Among 12 crystals of two elements, one with an effective hole mass of 2.418 mₑ (tolerance 0.100 mₑ) is wanted. Candidates are calculated singly with PBEsol in Quantum ESPRESSO 7.5. The crystal structures were relaxed beforehand with PBE.

The table lists the band gap of each candidate, taken from earlier calculations.

\begin{tabular}{lrr}
\hline
candidate & structure & band gap (eV) \\
\hline
Ga2O3 & R-3c & 2.31 \\
SiGe & wurtzite & 0.32 \\
Si9Ge5 & R3m & 0.38 \\
TiO2 & C2/m & 2.72 \\
Ta2O5 & Cmmm & 2.11 \\
NaO & Immm & 1.80 \\
AlSb & zinc blende & 1.17 \\
HfO2 & P2\_1/c & 4.04 \\
ZrO2 & fluorite & 3.25 \\
BSb & zinc blende & 0.69 \\
Rh2O3 & R-3c & 0.51 \\
SiC & wurtzite & 2.15 \\
\hline
\end{tabular}

For crystals of two elements, earlier results link a larger band gap to a larger effective hole mass in most cases. This trend guides which candidate is tried next. The search begins with ZrO2, whose effective hole mass is 0.709 mₑ. Too low. The next candidate, HfO2, has a larger band gap of 4.04 eV and gives 2.398 mₑ. With this result, the sought crystal is found and the search is complete.